Calculations with VASP, using r2SCAN+D3(BJ), are employed to determine the biaxial strain in the (0001) plane at which the in-plane stress of BiSbTeSe2 (R3m) equals 0.586 GPa to within 0.100 GPa. Calculations are, however, available only at -1.5, -0.75, +0.75 and +1.5 %, so the answer must be drawn from these settings alone.

We begin at +1.5 %, which gives 1.189 GPa. Because more stretching needs more tensile stress, a value that is too high indicates which side of the range to explore. The next run, at +0.75 %, yields 0.611 GPa. This falls within the tolerance, and the search concludes after two runs.